## Which of the crystals that contain manganese has the wanted longitudinal speed of sound?

Using MACE-MPA-0 in MACE, we calculate the longitudinal speed of sound of 14 crystals that contain manganese one at a time until one reaches 6.6 km/s, within 0.1 km/s. We already know the mean nearest-neighbour distance of each candidate from previous calculations. The values are as follows.

```
candidate	structure	mean nearest-neighbour distance (Å)
MnFeNi5Pt	Immm	2.526
NbVMn	Imma	2.585
MnGa2O4	spinel	2.040
Ti2MnAl2FePt2	P-4m2	2.613
MnFe2Ni6Pt3	Pmm2	2.557
Mn6AuIr	P-6m2	2.567
TiMnSbAs	P3m1	2.602
MnCo5Ni2	I4/mmm	2.502
SrMnPb2	I4/mmm	3.110
MnCdTe2	P-4m2	2.801
MnSnS3	R3	2.530
CsMn2B2	I4/mmm	2.342
Sr2MnInO5F	Pmmm	2.131
MnCoPd	P3m1	2.509
```

The choice follows a trend seen in earlier results for crystals that contain manganese. Those with a larger mean nearest-neighbour distance mostly have a lower longitudinal speed of sound. Our first choice, MnFe2Ni6Pt3, yields 5.3 km/s. The value is too low. Next comes Sr2MnInO5F, whose mean nearest-neighbour distance of 2.131 Å is smaller, and it gives 6.0 km/s. We need a higher value, so we choose MnGa2O4, with a smaller mean nearest-neighbour distance of 2.040 Å. Its result is 6.6 km/s. So this is the crystal we want. The search takes three runs in total.